To determine the share of Ga replaced by Al at which GaS (R-3m) attains a gap between filled and empty levels of 2.59 eV, within 0.01 eV, a series of HSE06+D3 calculations was carried out in VASP. Only the settings 0, 7.14, 12.5 and 25 % can be examined, as the runs are restricted to these values.

At 12.5 %, the initial run yields 2.55 eV. To learn how the value responds, a second run at 25 % follows the first, too low, result. It gives 2.38 eV. Drawing a straight line through the last two points suggests a setting of about 9.6 %. The calculation at 7.14 %, the nearest possible value, gives 2.57 eV. Continuing in the same direction, the calculation at 0 % gives 2.59 eV. This is close enough to the target of 2.59 eV, and the search ended after four runs.